Tuning the mean nearest-neighbour distance of Hg3PbTe3Se (P4/mmm) by pressure

The aim was to find the pressure at which Hg3PbTe3Se (P4/mmm) has a mean nearest-neighbour distance of 2.910 Å, to within 0.004 Å, using PET-OMAD-S calculations in UPET. Calculations are available only at 0, 1.5, 3, 4.5 and 6 GPa, so the answer is limited to these settings.

At 0 GPa, the starting point, the result is 2.966 Å. Given that pressure usually brings the atoms closer together, a value that is too high points toward 1.5 GPa, and the run there gave 2.943 Å. By a linear estimate from the last two results the target lies near 3.7 GPa, so the next run was at 3 GPa, the closest available, giving 2.925 Å. The last two runs, joined by a straight line, suggest roughly 4.2 GPa, and the nearest setting we could use, 4.5 GPa, yields 2.909 Å. With this the target of 2.910 Å is met within the tolerance, and the search is complete.

The table below lists all runs described above, in the order in which they were made.

| pressure (GPa) | mean nearest-neighbour distance (Å) |
|---|---|
| 0 | 2.966 |
| 1.5 | 2.943 |
| 3 | 2.925 |
| 4.5 | 2.909 |